### Picking one of the crystals of space group R3m by its mean nearest-neighbour distance

Task: among 12 crystals of space group R3m, locate one whose mean nearest-neighbour distance lies within 0.040 Å of 2.226 Å. Each candidate gets its own PBE calculation in VASP.

The mean atomic mass is already known for every candidate:

| candidate | mean atomic mass (u) |
|---|---|
| K5AuSeC | 60.4 |
| YSc2Al2Sb5 | 84.2 |
| TaNb2WC4 | 74.8 |
| Ti2MoSi2C5 | 30.8 |
| CaZrPd2Sn2 | 96.9 |
| TaGaC2 | 68.7 |
| LuFeCoO4 | 50.5 |
| CdHgAsCl | 105.8 |
| In6BAs7 | 87.4 |
| Zn3PbTe2Se2 | 102.1 |
| GeSnC8 | 28.7 |
| Hf2SiGeO8 | 48.8 |

Among crystals of space group R3m, a higher mean atomic mass mostly goes with a larger mean nearest-neighbour distance, according to earlier results. The search uses this to pick candidates. We start with Hf2SiGeO8 and get 1.730 Å. The result lies below the target. Next is TaNb2WC4, whose mean atomic mass is higher (74.8 u), and it yields 2.214 Å. That matches 2.226 Å, and the search ends with this crystal after two runs.